Target: band gap of 2.847 eV ± 0.080 eV among 11 crystals that contain magnesium. Candidates are calculated one by one with HSE06@PBE in GPAW. All geometries come from a prior relaxation with PBEsol. The mean atomic mass is already known for every candidate:

```
candidate          mean atomic mass (u)
SrMgS2 (R-3m)                      44.0
MgO (zinc blende)                  20.2
Sr3MgO4 (Pm-3m)                    43.9
Mg2SiSnN4 (Aem2)                   31.4
MgZnO2 (Fmm2)                      30.4
MgZnCd2Te4 (Pmm2)                 103.1
MgZnO2 (Amm2)                      30.4
Mg3ZnS4 (P-6m2)                    33.3
Mg2PI (R-3m)                       51.6
Mg2TeSe (Cm)                       63.8
MgHgSe2 (P-4m2)                    95.7
```

In earlier results for crystals that contain magnesium, mean atomic mass and band gap mostly move in opposite directions: a higher mean atomic mass goes with a smaller band gap. The next candidate is chosen on that basis.

Sr3MgO4 is calculated first and gives 3.716 eV. To bring the value down, Mg2TeSe is chosen for its higher mean atomic mass (63.8 u). Result: 2.865 eV. Mg2TeSe meets the target with 2.865 eV.